The search looks among 9 crystals of 5 elements for one with a mean nearest-neighbour distance of 3.03 Å, within 0.03 Å. Each candidate is calculated in turn with PET-OMat-S in UPET. Each candidate's mean atomic mass is known beforehand, as listed below.

| candidate | mean atomic mass (u) |
|---|---|
| ZrHfNbCN2 (Pmmn) | 67 |
| MnCu2SnSe2S2 (Fmm2) | 65 |
| Cs2LiSbI5Br (Pm) | 111 |
| SrCaHfRuO6 (F-43m) | 50 |
| MgZn2CdSe2S2 (Cm) | 61 |
| K4Na4SiGe3As8 (C2) | 55 |
| BaCo2AsPO8 (R3) | 38 |
| Li2AlGaTeSe3 (P1) | 59 |
| Sr2Mg3CdBi2Sb2 (Cm) | 102 |

The search was guided by earlier results for crystals of 5 elements. In these, the mean nearest-neighbour distance is mostly larger where the mean atomic mass is higher.

1. K4Na4SiGe3As8 is calculated first. Its mean nearest-neighbour distance comes out as 2.78 Å.
2. The result is below the target. So the next candidate has a higher mean atomic mass: ZrHfNbCN2, at 67 u. It gives 2.24 Å.
3. The value for ZrHfNbCN2 moved away from the target, against expectation. The mean atomic mass is therefore not the whole story. The search goes on. Since the value is too low, Cs2LiSbI5Br follows, with its higher mean atomic mass of 111 u. The result is 3.08 Å.
4. A straight line through the two latest results points to a mean atomic mass near 108 u. Sr2Mg3CdBi2Sb2 has a mean atomic mass of 102 u, the closest among those left. The result is 3.03 Å.

This crystal is therefore the one sought.